Finding a crystal with a wanted elastic constant C12 among crystals of three elements

There are 14 crystals of three elements to choose from, and the one wanted has an elastic constant C12 of 235.2 GPa, to within 6.0 GPa. Its elastic constant C12 is found by calculations with PET-OMat-S in UPET, done for one candidate after another. The table below lists the volume per atom of each candidate, taken from earlier calculations.

| candidate | structure | volume per atom (Å³) |
|---|---|---|
| Li8NbO6 | R-3 | 8.900 |
| NbCrN2 | R-3m | 9.841 |
| Al2FeRh | Heusler | 12.646 |
| ScCo3P2 | P6/mmm | 12.486 |
| TaFe6Si6 | P6/mmm | 12.043 |
| Ge2Pb3C | P3m1 | 28.659 |
| NbGaCo2 | P4/mmm | 13.095 |
| NbNiSi4 | R-3m | 15.049 |
| ZrSi5C6 | P3m1 | 11.447 |
| TiCdBi2 | R-3m | 26.510 |
| V3Al3As8 | R3 | 25.364 |
| SnPbSe2 | R-3m | 28.897 |
| GdYAs2 | R-3m | 25.240 |
| Rb3Ag3As2 | R-3m | 31.766 |

For crystals of three elements, previous calculations suggest that a larger volume per atom usually goes together with a smaller value of the elastic constant C12. The search made use of this trend.

The search starts with NbGaCo2, which gives 139.5 GPa. Since the result is below the target, a crystal with a smaller volume per atom is chosen next. This is NbCrN2, whose volume per atom is 9.841 Å³, and it gives 237.2 GPa. The result is within the tolerance, which means this crystal is the answer, found after two runs.